Among 13 crystals of space group I4/mmm, a crystal is sought whose mean nearest-neighbour distance is 2.7057 Å ± 0.0300 Å. Candidates are calculated one by one with r2SCAN in the unnamed plane-wave code. Known mean atomic mass of the candidates:

```
candidate      mean atomic mass (u)
Cu3Pd                         74.26
SrCaTi4Pb2O12                 46.28
CaPb2Cl6                      74.13
LaO2                          56.97
In2Pb3O5F2                    80.77
HfTi3N4                       47.26
InNiSn                        97.41
LaAl4                         49.37
HfTi2CN2                      52.37
Al2Ni5Pt                      67.81
Ba8Sb4H2O                    106.91
CaCo2Si2                      42.82
ZrNb3N4                       53.25
```

Rule from earlier results, limited to crystals of space group I4/mmm: a higher mean atomic mass mostly goes with a larger mean nearest-neighbour distance. This rule guides the choice.

Cu3Pd is calculated first. Its mean nearest-neighbour distance is 2.5851 Å. Too low. Next: In2Pb3O5F2, with a higher mean atomic mass (80.77 u). Result: 2.2672 Å. The result for In2Pb3O5F2 moved away from the target, contrary to the rule of thumb, so the mean atomic mass does not determine the outcome alone. The search continues. Since the value lies below the target, Ba8Sb4H2O is chosen for its higher mean atomic mass of 106.91 u. It yields 2.9479 Å. From a straight line through the two latest results, the mean atomic mass sought is about 97.61 u, so InNiSn, whose mean atomic mass of 97.41 u is nearest among those remaining, is calculated next. It gives 2.7000 Å. This is the crystal sought. The search is complete after four runs.